At which biaxial strain in the (11-20) plane does the density of Y2ZnO4 (R3m) reach 5.047 g/cm³, within 0.010 g/cm³? Calculations with PBE in Quantum ESPRESSO 7.5 answer this. Each candidate setting must come from this list: -4.5, -3, -1.5 and 0 %.

A first calculation at −3 % yields 5.089 g/cm³. The value so far is too high. Since stretching a crystal usually lowers its density, the next run moves to 0 %, which gives 4.943 g/cm³. Drawing a straight line through the two latest points puts the target near −2.1 %. At −1.5 %, the nearest setting we can use, the value is 5.019 g/cm³. The search ends without a match. Settings −3 % and −1.5 % sit next to each other and their results enclose the target of 5.047 g/cm³, but each falls outside the tolerance. The best available is −1.5 %, giving 5.019 g/cm³. Interpolating linearly between the two puts the target at roughly −2.1 %.